Search for a prescribed formation energy among crystals that contain iron

This search identifies, among 9 crystals that contain iron, a crystal whose formation energy equals 0.5947 eV/atom within 0.0700 eV/atom, calculating one candidate at a time (PBEsol, GPAW 26.7.0). Previously calculated mean nearest-neighbour distances of the candidates are given below.

```json
[
  {"candidate": "LiGa4Fe6 (R-3m)", "mean nearest-neighbour distance (Å)": 2.4277},
  {"candidate": "CrFeCoAg (F-43m)", "mean nearest-neighbour distance (Å)": 2.5776},
  {"candidate": "TiFe2BiO6 (R3)", "mean nearest-neighbour distance (Å)": 1.9871},
  {"candidate": "FeCo (P2_1/m)", "mean nearest-neighbour distance (Å)": 2.4035},
  {"candidate": "Ba2TaFeO6 (P4/mmm)", "mean nearest-neighbour distance (Å)": 2.1387},
  {"candidate": "FeCoPt2 (Heusler)", "mean nearest-neighbour distance (Å)": 2.5931},
  {"candidate": "YFe2Si2 (I4/mmm)", "mean nearest-neighbour distance (Å)": 2.4110},
  {"candidate": "MnFe6Co (Pmm2)", "mean nearest-neighbour distance (Å)": 2.3881},
  {"candidate": "Fe6CoGe (P4/mmm)", "mean nearest-neighbour distance (Å)": 2.4373}
]
```

Guided by earlier results, in which crystals that contain iron with a larger mean nearest-neighbour distance mostly show a higher formation energy, the search proceeds accordingly.

The first candidate, MnFe6Co, gives -0.0109 eV/atom. This is too low, so a crystal with a larger mean nearest-neighbour distance follows: Fe6CoGe (2.4373 Å), giving -0.0694 eV/atom. Against the rule of thumb, the value for Fe6CoGe moved away from the target. The mean nearest-neighbour distance is therefore only a partial guide, and the search proceeds. Since the value lies below the target, we turn to CrFeCoAg, whose mean nearest-neighbour distance is larger at 2.5776 Å. It gives 0.5694 eV/atom. This crystal fulfils the requirement, and the search is complete after three runs.